### Finding the biaxial strain in the (0001) plane that gives Mn2NiAuSb2 (R3m) its target strain normal to the plane

The question for Mn2NiAuSb2 (R3m) is at which biaxial strain in the (0001) plane its strain normal to the plane reaches -0.910 %, within 0.090 %. We are answering it with PET-OMat-S calculations in UPET 0.3.1. Runs are only possible at -1, -0.5, +0.5 and +1 %.

First up is the run at +0.5 %, which gives -0.445 %.

So far the result is too high. Since a crystal that is stretched in a plane usually gets thinner across it, we moved to +1 % next, and that gave -0.907 %.

That result falls inside the tolerance, which completes the search.